Goal: among 13 crystals of space group P3m1, find one whose maximum zone-centre phonon frequency without LO shift is 261.73 cm⁻¹ within 30.00 cm⁻¹. Calculations use PBEsol in VASP, one crystal at a time.

For each candidate, the volume per atom is known from earlier calculations:

```
candidate	volume per atom (Å³)
Ga3InN4	12.350
In4AsP3	26.052
AlInSbN	21.365
ScAgS2	20.076
Ba2SbI	50.644
MgZn3O4	11.862
Al2GaB3N6	8.315
MgCd2Te3	33.940
AlSb2As3	28.869
B2SbN	11.835
MgCoO2	11.488
Al5InSb6	30.151
SrHfS3	22.670
```

In crystals of space group P3m1, a lower maximum zone-centre phonon frequency without LO shift mostly goes with a larger volume per atom, according to earlier results. This guides the search.

The first candidate is MgCoO2. Its maximum zone-centre phonon frequency without LO shift comes out as 561.29 cm⁻¹. Too high. Next is SrHfS3, whose volume per atom is larger, at 22.670 Å³. The result is 356.59 cm⁻¹. The linear estimate is a volume per atom of about 27.852 Å³. The closest remaining candidate is AlSb2As3, at 28.869 Å³, which gives 377.67 cm⁻¹. For AlSb2As3, the value moved away from the target. The volume per atom does not explain everything, so we keep searching. Since the result is too high, the next candidate has a larger volume per atom: MgCd2Te3, at 33.940 Å³, giving 256.34 cm⁻¹. This crystal fits, and the search is done after four runs.